Controlling the lattice parameter a of ZrN (rock salt) with the share of N replaced by P

Using UPET 0.3.1 with PET-OMAD-S, we search for the share of N replaced by P at which the lattice parameter a of ZrN (rock salt) equals 4.55 Å to within 0.01 Å. Calculations can be run only at the settings 0, 6.25, 12.5 and 25 %.

Our starting point is 6.25 %. There the result is 4.60 Å. That lies above the target. To see which direction helps, we add a run at 12.5 %, and obtain 4.65 Å. By a linear estimate through the last two runs, the target lies near 0.0 %. The run at 0 %, the nearest available setting, gives 4.55 Å. This value is close enough to the target, so the search is finished.

Let us collect the runs from this section in one table, keeping the order in which they were done.

| share replaced (%) | a (Å) |
|---|---|
| 6.25 | 4.60 |
| 12.5 | 4.65 |
| 0 | 4.55 |